**Crystals that contain scandium with a prescribed band gap**

Calculations with GLLB-SC in GPAW, done one candidate at a time, are used to find which of 9 crystals that contain scandium has a band gap of 6.586 eV within 0.300 eV. The geometries used here come from an earlier relaxation with r2SCAN+D3(BJ). Below, the candidates appear with their mean atomic mass, which is known in advance.

```
candidate       structure  mean atomic mass (u)
Sc2SbAsTe2Se4          Pm                  85.8
ScH4NF4            I4/mcm                  13.9
ScAlCl6                R3                  35.6
ScCl3                 R-3                  37.8
Sc4SbAs3Te4Se8        R3m                  83.4
ScHO2              Cmc2_1                  19.5
ScAsTeSe2             R3m                  81.1
ScSbTeSe2             R3m                  90.5
Sc4Sb3AsTe4Se8        R3m                  88.1
```

In earlier results for crystals that contain scandium, crystals whose mean atomic mass is higher mostly had a smaller band gap. The search follows this rule within the family.

Starting with Sc2SbAsTe2Se4 gives 0.751 eV.

With the result too low, ScCl3 is chosen for its lower mean atomic mass of 37.8 u. It returns 6.304 eV.

This is the crystal the search was looking for, found after two runs.